At which biaxial strain in the (001) plane does the band gap of ZrHfO4 (Pc) reach 3.680 eV, within 0.010 eV? Calculations with PBEsol in CP2K 2026.2 answer this. Before these calculations, r2SCAN relaxes the crystal structures. Each candidate setting must come from this list: -1.6, -0.8, 0, +0.8 and +1.6 %.

The first run, at 0 %, gives 3.816 eV. We are above the target but cannot yet tell which way to move, so the next run uses −1.6 % and returns 3.939 eV. Drawing a straight line through the two latest points puts the target near +1.77 %. At +1.6 %, the nearest setting we can use, the value is 3.681 eV. This result lies close enough to the target of 3.680 eV, and the search ends after three runs.

For reference, the table gathers all of these runs in the order they happened.

| strain (%) | band gap (eV) |
|---|---|
| 0 | 3.816 |
| −1.6 | 3.939 |
| 1.6 | 3.681 |